Using VASP and PBE, the mean nearest-neighbour distance is calculated for candidates from a set of 14 crystals of space group P4/mmm that contain bromine, one at a time, until a value within 0.04 Å of 2.73 Å is found. Candidates and their known mean atomic mass:

```
candidate   mean atomic mass (u)
CsCdIBr2                   106.4
CsSrBrCl2                   74.3
MgCuAsBr                    60.7
RbKIBr                      82.8
MgCuPBr                     49.7
LiCuBr2                     57.6
Cs4RbI3Br2                 115.8
EuBi2BrO4                   89.2
MgCuBiBr                    94.2
RbPbI2Br                   125.3
Na6IBrO2                    37.7
Rb2Sn2H5Br                  49.3
Li2BrCl                     32.3
MgCuSbBr                    72.4
```

Selection rule, valid for crystals of space group P4/mmm that contain bromine: a higher mean atomic mass mostly indicates a larger mean nearest-neighbour distance, according to earlier results.

The search begins with Rb2Sn2H5Br, which gives 2.48 Å. To raise the result, MgCuAsBr is chosen, whose mean atomic mass is higher (60.7 u). Its value is 2.64 Å. Joining the last two results by a straight line gives a mean atomic mass of about 67.1 u for the target. The closest candidate left is MgCuSbBr, at 72.4 u, which yields 2.68 Å. Assuming a linear relation between the last two points gives 87.0 u. The remaining candidate closest to this in mean atomic mass is EuBi2BrO4 (89.2 u). Its value is 2.44 Å. The value for EuBi2BrO4 deviates from the trend expected from its mean atomic mass. Factors other than mean atomic mass evidently contribute. The search goes on. To raise the result, CsCdIBr2 is chosen, whose mean atomic mass is higher (106.4 u). Its value is 3.10 Å. The two most recent results, on a straight line, reach the target at a mean atomic mass of approximately 96.8 u. Calculated next: MgCuBiBr (94.2 u), with 2.72 Å. This is the crystal that was looked for. No further candidates are examined.